Searching films that contain mercury for a wanted ionisation energy

This section looks for a crystal among 13 films that contain mercury whose ionisation energy is 5.909 eV, give or take 0.100 eV. Candidates are calculated one by one with r2SCAN in VASP 6.6.1.

Each candidate's mean nearest-neighbour distance has been calculated before, and the values are gathered here.

| candidate | crystal structure | film | mean nearest-neighbour distance (Å) |
|---|---|---|---|
| HgPbS2(11-20) | R3m | 6.1 Å | 2.53 |
| HgSe(11-20) | wurtzite | 8.9 Å | 2.58 |
| Mg4HgTe5(100) | I-4 | 15.3 Å | 2.73 |
| CdHgSeS(11-20) | R3m | 6.4 Å | 2.53 |
| ZnCdHgTe3(11-20) | P3m1 | 9.0 Å | 2.70 |
| Cd2HgTe2S(010) | Imm2 | 6.7 Å | 2.66 |
| KHgS(001) | C2/m | 14.2 Å | 2.84 |
| MgHg2S3(11-20) | P3m1 | 6.2 Å | 2.45 |
| ZnBeHgTe3(010) | Cm | 4.3 Å | 2.47 |
| MgCdHgTe3(010) | Imm2 | 9.2 Å | 2.77 |
| Cd2HgTe2Se(11-20) | P3m1 | 9.0 Å | 2.70 |
| MgHgTe2(11-20) | R3m | 9.2 Å | 2.76 |
| KHgSe(001) | C2/m | 14.5 Å | 2.94 |

Earlier results for films that contain mercury show that those with a larger mean nearest-neighbour distance mostly have a lower ionisation energy, which helps guide the choice here.

The first candidate is ZnBeHgTe3(010), with an ionisation energy of 5.560 eV.

The value falls short, so we move to MgHg2S3(11-20), with a smaller mean nearest-neighbour distance of 2.45 Å, and obtain 5.969 eV.

That meets the target: MgHg2S3(11-20) gives 5.969 eV, after two runs in total.